The aim is to find the thickness of a film with (110) faces that brings the mean nearest-neighbour distance of AlN (zinc blende) to 1.864 Å, to within 0.002 Å. Calculations use PBEsol in the unnamed plane-wave code. We can run at 4.6, 9.3, 13.9 and 18.6 Å only.

Starting at 4.6 Å, the calculation yields 1.823 Å. Starting from an extreme setting left just one direction open once the first value proved too low. Next in line is 9.3 Å, which yields 1.847 Å. Going further in the same direction, 13.9 Å returns 1.863 Å. This lies within the tolerance of the target, so the search ends after three runs.